### The volume per atom of VB (rock salt) as a function of share of V replaced by Nb

Using LDA in VASP, we looked for the share of V replaced by Nb at which the volume per atom of VB (rock salt) comes to 11.1 Å³, allowing a deviation of 0.1 Å³. Calculations are available only at 0, 33.3, 66.7 and 100 %, so the answer is limited to these settings.

Starting at 0 %, we obtain 9.4 Å³. With the first run at an extreme setting giving too low a value, there was only one way to go, and 33.3 % was run next, giving 10.3 Å³.

A straight line through the last two runs reaches the target at about 63 %. The nearest available setting is 66.7 %, which gives 11.1 Å³. This is within the tolerance, which ends the search after three runs.